# Minimum direct gap of Ga7AsP6 (R3m) as a function of shear strain between [0001] and [1-100]

At which shear strain between [0001] and [1-100] does Ga7AsP6 (R3m) have a minimum direct gap of 1.080 eV, within 0.007 eV? To be answered by PBE calculations in VASP. Runs are available only at 0, +2.25, +4.5 and +6.75 %.

Start at 0 %. Result: 1.152 eV.

Result of the first run is above the target. That run already sat at the limit of the range, so the search can only move one way. +4.5 % gives 1.083 eV.

That meets the tolerance. No further runs needed.